This search looks for the share of Ge replaced by Si that brings the longitudinal speed of sound of Mg2Ge (antifluorite) to 6.45 km/s, to within 0.09 km/s, using WC in SIESTA. Because runs can only be performed at 0, 25, 50, 75 and 100 %, the question comes down to choosing among these settings.

A first calculation at 0 % yields 6.14 km/s.

Since the opening run was already at an extreme setting and fell short, the search could only move in one direction from there. It turned next to 25 %, which yields 6.47 km/s.

This is within the tolerance of the target value, so no further runs are needed.

To reach exactly 6.45 km/s, interpolation between the runs points to about 23.5 %.